**Tuning the mean nearest-neighbour distance of AlIn2Sb2N (I-4m2): a search over biaxial strain in the (001) plane**

Runs with PBEsol in VASP are used to determine the biaxial strain in the (001) plane at which AlIn2Sb2N (I-4m2) has a mean nearest-neighbour distance of 2.4429 Å, within 0.0010 Å. Results can only be obtained for -3, -2, -1 and 0 %.

At −3 %, the first calculation gives 2.4281 Å.
At this stage the result is too low. It is known that stretching a crystal usually moves its atoms apart, so the search moved to −2 %, which gave 2.4359 Å.
On a linear estimate from the two latest runs, the target lies near −1.1 %. The nearest setting is −1 %, giving 2.4430 Å.
The result is within the tolerance, and no further runs are needed.